Calculations with PBEsol+D3, run in SIESTA, can tell us at which biaxial strain in the (001) plane the mean nearest-neighbour distance of RbMg2AsSe (I-4m2) comes to 2.674 Å, within a tolerance of 0.001 Å. The calculations can only be carried out at a fixed set of settings, namely -1.5, -1, -0.5 and 0 %.

The search opens at -1 %, with a result of 2.666 Å. It is known that stretching a crystal usually moves its atoms apart. Because the result obtained so far is too low, the next run uses -0.5 %, and it yields 2.670 Å. The last two points, joined by a straight line, suggest about 0.00 %. So the next run is at 0 %, the nearest setting, with a result of 2.674 Å. This is close enough to the target of 2.674 Å, so the search stops after three runs.